### Target maximum zone-centre phonon frequency without LO shift within crystals of space group Im-3m: candidate search

The maximum zone-centre phonon frequency without LO shift is calculated with PET-OMAD-S in UPET 0.3.1 for one candidate at a time, until one of 8 crystals of space group Im-3m gives 250.1 cm⁻¹ within 30.0 cm⁻¹.

The mean atomic mass, already known for each candidate, is listed below.

```
candidate  mean atomic mass (u)
ReW3O12                      58
Re3MoO12                     53
Li3W4O12                     50
K3W4O12                      55
Zr4Pt7Ge6                   127
Zn7Pt3                      104
Pt3Sn7                      142
Cd7Pt3                      137
```

For crystals of space group Im-3m, earlier calculations indicate that the maximum zone-centre phonon frequency without LO shift is mostly lower where the mean atomic mass is higher. Candidates are selected with this in mind. For Pt3Sn7, the first candidate, the maximum zone-centre phonon frequency without LO shift comes out as 200.8 cm⁻¹. Since the value is too low, Cd7Pt3 is calculated next for its lower mean atomic mass of 137 u. The result is 195.7 cm⁻¹. The result for Cd7Pt3 moved away from the target, against the rule of thumb, so the mean atomic mass is not all that counts. The search is continued. Since the value is too low, Zr4Pt7Ge6 is calculated next for its lower mean atomic mass of 127 u. The result is 247.0 cm⁻¹. The crystal sought is thus identified after three runs.